At which share of Cd replaced by Hg does the lattice parameter b of Zn2Cd3Te5 (Imm2) come to 22.974 Å, within 0.003 Å? I used MACE-MPA-0 calculations in MACE 0.3.16 to find out. The answer has to come from runs at 0, 33.3, 66.7 and 100 %, as I cannot run at any other setting.

A first calculation at 66.7 % gives 22.963 Å.

Too low, but from one run alone I could not tell which way to move. A second run at 100 % gives 22.931 Å.

The step took the result away from the target, so I tried 33.3 % instead, which gives 22.975 Å.

The result meets the target of 22.974 Å within the tolerance, so the search ends after three runs.